Finding the biaxial strain in the (0001) plane that gives La2PN (R-3m) the wanted density

For La2PN (R-3m) I looked for the biaxial strain in the (0001) plane that gives a density of 5.960 g/cm³, accepting a deviation of up to 0.020 g/cm³. The calculations were done with PBE in GPAW. For this check, calculations are possible at -4.5, -3, -1.5 and 0 % only, and I cannot add intermediate settings.

A first calculation at 0 % yields 5.863 g/cm³. Status: the value is too low. From physics, stretching a crystal usually lowers its density. I therefore ran -1.5 % next, which returned 5.973 g/cm³. The result is within tolerance of the target, so no further runs are needed. Total: two runs.